Task: among 9 crystals of space group P-43m that contain selenium, find one with a formation energy of -0.54 eV/atom ± 0.04 eV/atom. Candidates are calculated one by one with PBE in the unnamed plane-wave code.

The candidates are listed with their known mean atomic masses:

```json
[
  {"candidate": "Hg4Te3Se", "mean atomic mass (u)": 158.0},
  {"candidate": "ZnHg3Se4", "mean atomic mass (u)": 122.9},
  {"candidate": "Y4Sb2Se3", "mean atomic mass (u)": 92.9},
  {"candidate": "Na3Li5Se4", "mean atomic mass (u)": 35.0},
  {"candidate": "Na7LiSe4", "mean atomic mass (u)": 40.3},
  {"candidate": "Hg4TeSe3", "mean atomic mass (u)": 145.9},
  {"candidate": "Mg3ZnSe4", "mean atomic mass (u)": 56.8},
  {"candidate": "NbAg3Se4", "mean atomic mass (u)": 91.6},
  {"candidate": "NbAu3Se4", "mean atomic mass (u)": 125.0}
]
```

Earlier results for crystals of space group P-43m that contain selenium show that those with a higher mean atomic mass mostly have a higher formation energy. This trend, which holds for crystals of space group P-43m that contain selenium, was used to guide the choice.

The search begins with Na7LiSe4, which gives -1.08 eV/atom.

The value falls short of the target. A higher mean atomic mass is chosen, that of Y4Sb2Se3 (92.9 u), giving -1.00 eV/atom.

To raise the value, Hg4TeSe3 is calculated (mean atomic mass 145.9 u, higher): -0.20 eV/atom.

A straight line through the last two results puts the target at a mean atomic mass of about 123.4 u. Of those left, ZnHg3Se4 comes nearest (122.9 u) and gives -0.33 eV/atom.

Result after four runs: the interval from 92.9 u to 122.9 u is indicated for the mean atomic mass, but no candidate left untried lies inside it. The nearest value was -0.33 eV/atom, found for ZnHg3Se4. The search is recorded as ending without a match.